Finding a crystal with a target elastic constant C33 among crystals of space group I-4 that contain oxygen

Among 11 crystals of space group I-4 that contain oxygen, we look for an elastic constant C33 of 295.5 GPa, within 10.0 GPa, by computing one candidate at a time with MACE-MPA-0+D3(BJ) in MACE. We list the formation energy of all candidates, taken from earlier calculations, in the table below.

| candidate | formation energy (eV/atom) |
|---|---|
| KLaAu4O8 | −1.13 |
| SiGeO4 | −2.39 |
| NaLaAu4O8 | −1.12 |
| ZrHfSiGeO8 | −3.07 |
| LuTaSi2O8 | −3.18 |
| Zr2HfSiO8 | −3.47 |
| Zr2HfSnO8 | −3.17 |
| Al4AsP3O16 | −2.65 |
| HfTiGe2O8 | −2.64 |
| SiGeSn2O8 | −2.06 |
| Al4As3PO16 | −2.31 |

The choice of candidates follows a trend seen in earlier results for crystals of space group I-4 that contain oxygen. In these, a higher formation energy usually comes with a lower elastic constant C33. The first candidate is Al4As3PO16, whose elastic constant C33 comes out at 49.4 GPa. This is too low, so we turn to a crystal with a lower formation energy: LuTaSi2O8, with a formation energy of −3.18 eV/atom, gives 310.6 GPa. A linear estimate from the last two results places the target near a formation energy of −3.13 eV/atom. The nearest remaining candidate, Zr2HfSnO8 with −3.17 eV/atom, yields 297.7 GPa. This crystal is therefore the one we look for, and the search ends.